Which of 11 films that contain silicon has an ionisation energy of 7.12 eV, within 0.10 eV? I calculate the ionisation energy with PBEsol in VASP, one candidate at a time. Before starting, I list the band gap of the candidates, which earlier calculations have already provided.

```
candidate,crystal structure,film,band gap (eV)
SiGe3Sn2(100),Imm2,"8.3 Å, H-capped",0.41
SiGe2Sn(010),Fmm2,"9.9 Å, H-capped",0.53
Si2GeC(11-20),R3m,3.5 Å,0.84
SnSiO4(100),Pmn2_1,8.9 Å,0.52
Hf3Si2O10(001),–,"8 Å, Si at the surface",3.36
Li4SiGeO6(010),Cm,4.7 Å,4.05
Si2Ge3C(010),Cm,7.2 Å,0.17
SiC(110),zinc blende,"4.6 Å, H-capped",2.55
SiO2(100),I4_1/amd,7.0 Å,4.35
KAgSiO3(001),C2/c,5.0 Å,2.55
Si2Ge3Sn(100),I-4m2,"4.0 Å, H-capped",1.38
```

I choose the candidates using a trend from earlier results: among films that contain silicon, the ionisation energy is mostly higher where the band gap is larger.

I start with Si2GeC(11-20). The calculation gives 5.04 eV. I need a higher value, so I go to a crystal with a larger band gap. For Li4SiGeO6(010), with 4.05 eV, I get 5.93 eV. The result is below the target. I therefore choose SiO2(100), with a larger band gap of 4.35 eV, and get 7.16 eV. So this crystal is the one I wanted, and I stop here.